Searching films with (010) faces for a chosen surface energy

Which of 9 films with (010) faces has a surface energy of 0.426 J/m², within 0.050 J/m²? We calculated the surface energy one candidate at a time with PET-OMAD-S+D3(BJ) in UPET 0.3.1.

Earlier calculations give the mean nearest-neighbour distance of each candidate, listed below.

| candidate | crystal structure | film | mean nearest-neighbour distance (Å) |
|---|---|---|---|
| Zn5TeSeS3(010) | Imm2 | 5.9 Å | 2.3206 |
| Cs2HfS3(010) | P2_1/m | 7.7 Å | 2.6746 |
| InAlN2(010) | Pna2_1 | 10.0 Å | 1.9135 |
| AlGaInAs3(010) | Imm2 | 4.1 Å | 2.4471 |
| YSc2In2N5(010) | Imm2 | 4.7 Å | 2.2073 |
| HfTiO4(010) | P2_12_12 | 7.6 Å | 1.9031 |
| ZnCdHgS3(010) | Imm2 | 5.9 Å | 2.3826 |
| Ga3InN4(010) | Cm | 6.5 Å | 1.9064 |
| Al4SbAsP2(010) | Cm | 10.1 Å | 2.3822 |

In earlier results for films with (010) faces, the surface energy was mostly lower where the mean nearest-neighbour distance was larger. The search uses this as a guide.

A first calculation for Ga3InN4(010) yields a surface energy of 1.967 J/m². Since the result is too high, we chose AlGaInAs3(010), whose mean nearest-neighbour distance is larger at 2.4471 Å, and obtained 0.794 J/m². The last two results, taken on a straight line, call for a mean nearest-neighbour distance near 2.6167 Å, and the best match remaining, Cs2HfS3(010) with 2.6746 Å, gives 0.445 J/m². With this the target of 0.426 J/m² is met within the tolerance, and this crystal is the answer.